Among 11 crystals that contain scandium, a crystal with an effective hole mass within 0.07 mₑ of 0.65 mₑ is sought. Each candidate is calculated in turn with r2SCAN, using VASP. Earlier calculations give the minimum direct gap for every candidate, as shown in the following table.

```
candidate,structure,minimum direct gap (eV)
ScTaPb2O6,Amm2,3.3
Sc2TeS2,Immm,1.6
YSc4N5,Immm,0.9
Ba4Y2ScInSe10,Cm,1.9
ScAg3Cl4F2,I4/mmm,3.2
YSc2GaN4,I4/mmm,0.9
Sc2TaNbO8,Immm,2.7
Sc2AlN3,Immm,2.0
ScCdPS,R3m,2.5
Sc2Al3InN6,P-3m1,2.4
Y3Sc2InN6,Cm,1.0
```

For crystals that contain scandium, earlier results indicate that the effective hole mass is mostly larger where the minimum direct gap is larger. The choice of candidates follows this.

For the first candidate, Sc2TeS2, the effective hole mass comes out as 0.29 mₑ. This is too low, so a crystal with a larger minimum direct gap is next: Sc2AlN3, with a minimum direct gap of 2.0 eV. It gives 0.41 mₑ. Joining the last two results by a straight line gives about 2.8 eV as the minimum direct gap for the target. Sc2TaNbO8, with 2.7 eV, is nearest among those left and gives 2.06 mₑ. The value is too high, so we turn to Sc2Al3InN6, whose minimum direct gap is smaller at 2.4 eV. Its result is 0.65 mₑ. This crystal meets the target of 0.65 mₑ within the tolerance, and the search stops.